Finding the share of Cd replaced by Mg at which Cd3Se2S (Cmc2_1) reaches a set lattice parameter b

Problem: at which share of Cd replaced by Mg does the lattice parameter b of Cd3Se2S (Cmc2_1) reach 7.3105 Å, within 0.0100 Å? Calculations with MACE-MPA-0 in MACE answer this. The setting must be one of 0, 33.3, 66.7, 83.3 and 100 %, as no other runs are possible.

Starting at 33.3 %, the result is 7.4242 Å. Too high so far. A second run at 0 %, needed to see the direction, gives 7.5174 Å. A straight line through the last two runs reaches the target at about 74 %. The nearest available setting is 66.7 %, which gives 7.3524 Å. By a linear estimate from the last two runs, the target lies near 84 %. The closest setting available, 83.3 %, gives 7.3112 Å. With 7.3112 Å at 83.3 %, the target of 7.3105 Å is met after four runs.